# Selecting a crystal by its minimum direct gap from among crystals of space group P2/m that contain nitrogen

Calculations with r2SCAN in GPAW 26.7.0 are used to identify which of 9 crystals of space group P2/m that contain nitrogen has a minimum direct gap of 1.24 eV, to within 0.04 eV. They are done one candidate at a time.

For each candidate, the formation energy has already been calculated. These values are collected in the following table.

| candidate | formation energy (eV/atom) |
|---|---|
| Sc5InN6 | −1.795 |
| Y2ScInN4 | −1.480 |
| Y5InN6 | −1.634 |
| Sc2AlIn3N6 | −0.805 |
| Y6ScAlN8 | −1.814 |
| Y6ScBN8 | −1.403 |
| ScAl2InN4 | −1.108 |
| Y6ScInN8 | −1.728 |
| Y3Sc2InN6 | −1.640 |

For crystals of space group P2/m that contain nitrogen, earlier results indicate that a higher formation energy mostly goes with a larger minimum direct gap, and the choice of candidates is guided by this.

1. For Y3Sc2InN6, taken first, the result is 0.98 eV.
2. Since the value lies below the target, Y2ScInN4 follows, with its higher formation energy of −1.480 eV/atom. It yields 1.21 eV.

The result for Y2ScInN4, 1.21 eV, is close enough to the target, and the search is complete.